Selection of a crystal by minimum optical phonon frequency from crystals of space group I-42d

Among 13 crystals of space group I-42d, the search looks for a minimum optical phonon frequency of 26.9 cm⁻¹, allowing 3.0 cm⁻¹. Each candidate is calculated separately with r2SCAN in the unnamed code. From earlier calculations, the volume per atom is known for each candidate. The values are:

<table>
<tr><th>candidate</th><th>volume per atom (Å³)</th></tr>
<tr><td>AlCuTe2</td><td>27.4</td></tr>
<tr><td>Cd2SeS</td><td>27.1</td></tr>
<tr><td>ScCuSe2</td><td>24.2</td></tr>
<tr><td>Cd2TeSe</td><td>31.9</td></tr>
<tr><td>Hg2TeSe</td><td>32.4</td></tr>
<tr><td>Zn2TeSe</td><td>25.5</td></tr>
<tr><td>MgHgTe2</td><td>34.6</td></tr>
<tr><td>LiBS2</td><td>14.8</td></tr>
<tr><td>TlCuTe2</td><td>31.5</td></tr>
<tr><td>In2AsP</td><td>27.1</td></tr>
<tr><td>CdSiAs2</td><td>23.9</td></tr>
<tr><td>NaGaS2</td><td>22.8</td></tr>
<tr><td>Zn2SeS</td><td>21.1</td></tr>
</table>

For crystals of space group I-42d, earlier results link a larger volume per atom to a lower minimum optical phonon frequency in most cases. Candidates are chosen with this in mind.

Run 1: NaGaS2, with a minimum optical phonon frequency of 92.3 cm⁻¹.

This is too high, so the next candidate has a larger volume per atom: Cd2TeSe, with 31.9 Å³. It gives 38.5 cm⁻¹.

A straight line through the two latest results gives a volume per atom of about 33.9 Å³. MgHgTe2 comes nearest with 34.6 Å³, and its result is 25.4 cm⁻¹.

The crystal meets the criterion, so no further candidate is needed. Total: three runs.